## Pressure and the shortest interatomic distance of GaSb (zinc blende)

The runs below seek the pressure at which GaSb (zinc blende) has a shortest interatomic distance of 2.48 Å, within 0.02 Å. All of them were carried out with PBE in the unnamed plane-wave code. Runs can be carried out at -2, 0, 1.8, 4.2, 9, 18, 30, 45 and 60 GPa and at no other settings.

At 9 GPa, the starting point, the calculation yields 2.56 Å.

The result up to here was too high. Given that pressure usually brings the atoms closer together, the appropriate next setting was 18 GPa, and it gave 2.49 Å.

This meets the target of 2.48 Å within the tolerance, and the search stopped after two runs in total.